For TiO2 (rutile), I look for the biaxial strain in the (100) plane at which the mean nearest-neighbour distance comes to 1.9404 Å, within 0.0010 Å, using PBEsol in VASP. Keep in mind that the setup allows -1.5, -0.75, 0, +0.75 and +1.5 % and nothing else.

At 0 %, the first run comes out at 1.9462 Å. So far the value comes out too high. I choose −0.75 % next because stretching a crystal usually moves its atoms apart, and it gives 1.9401 Å. This lies within the tolerance, so I stop the search.